The share of Si replaced by Sn that gives Si3Ge3N8 (Pm) a chosen volume per atom

The task is to find a share of Si replaced by Sn for Si3Ge3N8 (Pm). At that share of Si replaced by Sn, the volume per atom should be 14.0 Å³, within 0.2 Å³. Calculations with PET-OMAD-S in UPET 0.3.1 answer this. The settings at which a calculation may be performed are restricted to 0, 33.3, 66.7 and 100 %.

Start at 66.7 %. The result is 13.4 Å³.

The result falls short of the target. A second run is needed to find the direction. At 100 % the value is 14.4 Å³. Between 66.7 % and 100 % there is no other setting. The target, 14.0 Å³, falls between their results. Neither is close enough. The best result is 14.4 Å³, from 100 %. Interpolating linearly gives an estimate of about 87 %.